We go through 12 crystals of space group P4/mmm one at a time, computing the shear modulus with PBEsol in VASP 6.6.1, until one lands within 5.0 GPa of 98.5 GPa.

Earlier calculations supply the mean nearest-neighbour distance of the candidates. They appear in the following table.

```
candidate,mean nearest-neighbour distance (Å)
NaLaSi2O6,1.937
Ba2SO,2.997
Al3Ag,2.818
ScH2F,1.952
RbTlH2,2.925
Cs2YAgCl6,2.767
NaLiBr2,2.852
CuPd2Sn,2.754
ZrAl,2.969
MgCd,3.012
PdIr,2.715
Mn2CoAu,2.550
```

Earlier results for crystals of space group P4/mmm show that those with a larger mean nearest-neighbour distance mostly have a lower shear modulus. This guides the choice of candidates.

We start with Cs2YAgCl6 and get 10.5 GPa. Below target, so a smaller mean nearest-neighbour distance is next: ScH2F (1.952 Å) gives 26.6 GPa. That is too low, so we move to a crystal with a smaller mean nearest-neighbour distance: NaLaSi2O6, at 1.937 Å. It gives 138.6 GPa. The search stops here after three runs. The results so far and the search rule put the wanted mean nearest-neighbour distance between 1.937 Å and 1.952 Å, but none of the untried candidates falls in that range. The closest result is 138.6 GPa for NaLaSi2O6.